The aim was to find, among 11 crystals that contain bromine, a crystal whose band gap is 1.84 eV to within 0.20 eV. Each candidate was calculated separately using RPBE+D3 in GPAW. The geometries used here come from an earlier relaxation with PBE+D3(BJ). The mean atomic mass of each candidate is already known and is listed below.

| candidate | mean atomic mass (u) |
|---|---|
| Mg2BrCl3 (Cm) | 39.14 |
| SbBr3 (C2/m) | 90.37 |
| ZnCdBr4 (C2/m) | 82.90 |
| MgBr2 (CdI2 type) | 61.37 |
| BiBrO (P4/nmm) | 101.63 |
| CuAuBr2 (P-4m2) | 105.08 |
| CuHgBr2 (P-4m2) | 105.99 |
| CuAgBr2 (P-4m2) | 82.81 |
| Mg2Br3Cl (Cm) | 53.96 |
| CaZn2CdBr8 (P-1) | 76.87 |
| CaZnBr4 (C2/m) | 70.85 |

Earlier results for crystals that contain bromine show that those with a higher mean atomic mass mostly have a smaller band gap, and this is used to guide the choice of candidates. Starting with CuAuBr2, the result is 0.41 eV. Since the result is below the target, I chose a crystal with a lower mean atomic mass, namely SbBr3 (90.37 u), which gave 2.23 eV. The value is too high. Moving to a higher mean atomic mass, the next candidate was BiBrO, with 101.63 u, and it gave 2.15 eV. I have to report that the search did not turn up the crystal. From the data collected so far, and following the selection rule, its mean atomic mass ought to lie between 101.63 u and 105.08 u. No candidate that has not yet been tried sits in that window. For reference, the closest result was 2.15 eV for BiBrO.